# The pressure of Ru (hcp) as a function of the biaxial strain in the plane normal to [001]

For Ru (hcp), the goal is a pressure of 20.0 GPa within 0.4 GPa, and PBEsol calculations in the unnamed plane-wave code are used to find the biaxial strain in the plane normal to [001] that achieves it. Only the settings -4.86, -3.35, -3.23, -1, -0.63 and +4.51 % were available for the calculations, and any answer must be drawn from them.

A first calculation at +4.51 % gives −16.5 GPa. The value so far was too low. Because stretching a crystal lowers the pressure in it, the next run used −1 %, which gave 5.1 GPa. The straight line through the two latest points crosses the target at about −4.80 %, and the nearest available setting, −4.86 %, yields 31.4 GPa.

Following a linear estimate of about −3.19 % from the last two runs, we take the closest available setting, −3.23 %, which gives 18.9 GPa. A linear estimate from the last two runs points to about −3.37 %, so we run at −3.35 %, the closest available setting, and obtain 19.8 GPa. That is close enough to the target of 20.0 GPa, and the search is complete after five runs.